Finding the biaxial strain in the (001) plane that gives RbMnF3 (cubic perovskite) a wanted band gap

We want the band gap of RbMnF3 (cubic perovskite) to be 3.743 eV, within 0.005 eV, and vary the biaxial strain in the (001) plane to get there. The calculations use r2SCAN in VASP. Only the following settings can be run: 0, +0.8, +1.6 and +2.4 %.

The first run, at +2.4 %, gives 3.640 eV. First run: extreme setting, value too low. Only the settings on one side remain, so +1.6 % comes next. Result: 3.670 eV. The linear estimate from the last two runs is about -0.35 %. The nearest setting that can be used is 0 %. It gives 3.740 eV. With this, the target 3.743 eV is met within the tolerance. The search is complete.

Below is the full list of runs, in the same order as they were made.

| strain (%) | band gap (eV) |
|---|---|
| 2.4 | 3.640 |
| 1.6 | 3.670 |
| 0 | 3.740 |